## A search among crystals of space group F-43m for a given refractive index

It is asked which of 13 crystals of space group F-43m has a refractive index of 1.83, within 0.04. The refractive index is calculated with PBEsol in VASP 6.6.1 for one candidate at a time.

The table below lists the band gap of the candidates, as obtained in earlier calculations.

| candidate | band gap (eV) |
|---|---|
| CsRbLiInCl6 | 2.91 |
| CaLaTiAlO6 | 2.87 |
| CsLiMoS4 | 1.54 |
| MgZnAl4S8 | 2.41 |
| SrCaHfGeO6 | 4.54 |
| SnSiO4 | 2.97 |
| BaSrTiSnO6 | 3.08 |
| CsKSnCl6 | 2.49 |
| BeMoO4 | 4.01 |
| MgZnAl4Se8 | 1.60 |
| SrLaTiAlO6 | 2.86 |
| Si5PbN8 | 2.27 |
| MgAl4CdO8 | 3.56 |

Among crystals of space group F-43m, earlier results indicate that the refractive index is mostly lower where the band gap is larger. The candidates are selected with this in mind.

For the first candidate, CsLiMoS4, the calculation gives 1.93.

The value is too high. The next candidate is therefore MgZnAl4Se8, whose band gap is larger, at 1.60 eV, and for which 2.76 is obtained.

For MgZnAl4Se8, the result departs from the target instead of approaching it. The band gap therefore cannot be the sole guide, and the search goes on. Since the value exceeds the target, a candidate with a larger band gap is chosen, namely MgAl4CdO8 (3.56 eV). The calculation yields 1.84.

Since this value lies within the tolerance, the crystal is identified as the one that was sought, three runs having been made in all.